The aim is a density of 10.257 g/cm³ (tolerance 0.020 g/cm³) for Ag (fcc), to be reached by adjusting the biaxial strain in the (110) plane. All runs are carried out with GPAW at the r2SCAN level. The available settings are restricted to -1.5, -0.75, 0, +0.75 and +1.5 %.

The search is begun at -0.75 %, where 10.413 g/cm³ is found.

Because stretching a crystal usually lowers its density, a value that is too high indicates on which side the search should continue. Accordingly, +0.75 % is tried next, and 10.261 g/cm³ is obtained. The target of 10.257 g/cm³ is thus reached within the tolerance, and the search ends here.